The question addressed is which pressure brings the volume per atom of GaIn2As2P (Immm) to 19.6 Å³, within 0.1 Å³. Answers are obtained from LDA calculations carried out in SIESTA. Calculations are available only at the following settings: 0, 1, 2 and 4 GPa.

The initial setting is 1 GPa. This gives 20.3 Å³.

The result up to this point is too high. Given that pressure lowers the volume per atom, the setting 4 GPa is examined next. It gives 19.6 Å³. The result lies within the tolerance, so the search is concluded.